Finding the biaxial strain in the (001) plane that gives LaNbO4 (I4_1/a) the wanted mean nearest-neighbour distance

The question here is at which biaxial strain in the (001) plane the mean nearest-neighbour distance of LaNbO4 (I4_1/a) reaches 1.9748 Å, within 0.0005 Å. Calculations with PBE in VASP are used to answer it. Calculations can be run only at the following settings: -1, 0, +1 and +2 %.

A first run at 0 % gives 1.9822 Å.

With the result too high, the choice of the next setting follows from the fact that stretching a crystal usually moves its atoms apart. Running -1 % gives 1.9749 Å. That result is close enough to 1.9748 Å, and the search stops.